The task: find the biaxial strain in the (001) plane at which Si3Sn (P-4m2) has a density of 3.474 g/cm³, to within 0.006 g/cm³. We compute with PBE in the unnamed plane-wave code. The set of possible settings consists of -1.6, -0.8, 0, +0.8 and +1.6 % and nothing in between.

The search begins at 0 %, which gives 3.527 g/cm³.

The current result is too high. We use the fact that stretching a crystal usually lowers its density and choose +1.6 % as the next setting. This run gives 3.461 g/cm³.

The runs at 0 % and +1.6 % bracket the target. We try +0.8 % in between and obtain 3.493 g/cm³.

No available setting meets the tolerance. The neighbours +0.8 % and +1.6 % bracket the target 3.474 g/cm³, and +1.6 % comes closest with 3.461 g/cm³. Linear interpolation between them puts the target at about +1.27 %.